At what biaxial strain in the (10-10) plane does the volume per atom of AlN (wurtzite) come to 10.537 Å³? A result within 0.010 Å³ is accepted, and each run is made with MEAM in LAMMPS. Calculations can be carried out at the following settings only: -1.6, -0.8, 0, +0.8 and +1.6 %.

A starting value of 10.511 Å³ is obtained at +0.8 %.

It is known that stretching a crystal usually gives it more volume. With the current value too low, the setting is therefore moved to +1.6 %, and 10.577 Å³ is obtained. Between +0.8 % and +1.6 %, which are neighbours among the available settings, the result passes through 10.537 Å³. Neither value is within the tolerance, however. The setting +0.8 % comes closest, giving 10.511 Å³. If a straight line is drawn between the two results, the target is met at about +1.12 %.